The mean nearest-neighbour distance of CsGaO2 (Fd-3m) should come to 2.155 Å, within 0.005 Å. I searched for the pressure that does this, using PET-MAD-S 1.6 in UPET 0.3.1. We can only run it at 0, 5, 10 and 15 GPa.

I began with a run at 0 GPa. It came out at 2.236 Å.

We are too high at this point. It is known that pressure usually brings the atoms closer together. That points to 5 GPa, which gives 2.199 Å.

Drawing a straight line through the last two points gives about 10.9 GPa. The closest I could run was 10 GPa, which gave 2.170 Å.

That went the right way, but not far enough. Next was 15 GPa, further on. It gave 2.145 Å.

Between 10 GPa and 15 GPa there is no other setting. The target of 2.155 Å is between their results, yet neither is within the tolerance. So I stop here. The closest is 15 GPa, at 2.145 Å. Interpolating gives about 13.0 GPa.